### Locating the pressure at which AlGaAsP (Pmm2) attains a given band gap

To establish the pressure that gives AlGaAsP (Pmm2) a band gap of 1.13 eV (tolerance 0.01 eV), a series of PBEsol calculations was performed with CP2K. Runs are available at 0, 1.5, 3 and 4.5 GPa and at no other settings.

The first calculation, at 1.5 GPa, gave 1.07 eV. The value is too low, and one point alone does not indicate the direction of the trend. A second run at 4.5 GPa gave 1.00 eV.

From a linear estimate through the last two runs, the target should be reached at roughly -1.1 GPa. At 0 GPa, the closest accessible setting, the value was 1.13 eV. With this value inside the tolerance, the search was concluded.